The task for In2Sb2Te3Se3 (Imm2) is to find the strain along [001] under uniaxial stress that brings its volume per atom to 27.332 Å³, within 0.010 Å³, using PBEsol calculations in VASP 6.6.1. Runs can be done at -3, -2, -1 and 0 % only.

First run at 0 %: 27.410 Å³.

Result too high at this point. It is known that stretching a crystal usually gives it more volume. Following that, −2 % was tried and gave 27.267 Å³.

A straight line through the last two runs reaches the target near −1.1 %. The nearest available setting is −1 %, which gives 27.336 Å³.

That is within tolerance, so the search stops here.